Matching a desired bulk modulus within crystals of space group Pm that contain nitrogen

Using UPET at the PET-OMat-S level, we calculate the bulk modulus of 8 crystals of space group Pm that contain nitrogen one at a time until a value of 158.2 GPa, within 8.0 GPa, is found. Previously computed values of the formation energy are collected for all candidates in the following table.

\begin{tabular}{lr}
\hline
candidate & formation energy (eV/atom) \\
\hline
ZrSi2GeSn2N8 & -0.438 \\
Zn6WTeN8 & -0.050 \\
YAl3Ga3InN8 & -0.827 \\
Hf3Ti2WN6 & -1.493 \\
ZnAl2SnN4 & -0.664 \\
Ga2In2As3N & -0.086 \\
Ga4SbAs2N & -0.125 \\
Hf3W3Mo2N8 & -0.873 \\
\hline
\end{tabular}

Previous results for crystals of space group Pm that contain nitrogen reveal an inverse correlation: those with a higher formation energy mostly exhibit a lower bulk modulus. This informs the order of evaluation.

The search starts with Ga4SbAs2N, yielding 63.3 GPa. Since the result lies below the target, the next candidate should have a lower formation energy. The choice is YAl3Ga3InN8 (-0.827 eV/atom), giving 153.9 GPa. Agreement with 158.2 GPa is achieved within the tolerance, identifying this crystal as the one sought.